We search 9 crystals of space group P3m1 that contain nitrogen for an effective hole mass of 0.11 mₑ, within 0.01 mₑ, calculating one candidate at a time with r2SCAN+rVV10 in the unnamed code. From earlier calculations we already have the band gap of each candidate, and we put them in a table.

| candidate | band gap (eV) |
|---|---|
| AlInBN3 | 1.4 |
| Ga5InN6 | 1.2 |
| Ga3AlN4 | 2.8 |
| YAlBN3 | 1.9 |
| AlGa3In2N6 | 0.9 |
| HfCdN2 | 1.5 |
| YAlInN3 | 2.0 |
| SiPbN2 | 1.2 |
| Al3B5P2N6 | 0.4 |

Here the band gap helps us. For crystals of space group P3m1 that contain nitrogen, earlier results show that a larger band gap mostly means a larger effective hole mass, so we pick candidates accordingly.

1. We try Ga3AlN4 first and find 0.57 mₑ.
2. Since we're above the target, we try AlInBN3, with its smaller band gap of 1.4 eV. It gives 0.58 mₑ.
3. With AlInBN3, we move further from the target instead of closer. So band gap doesn't decide everything, and we go on. Since we're above the target, we try Al3B5P2N6, with its smaller band gap of 0.4 eV. It gives 0.12 mₑ.

That is the one we want, so we stop the search after three runs.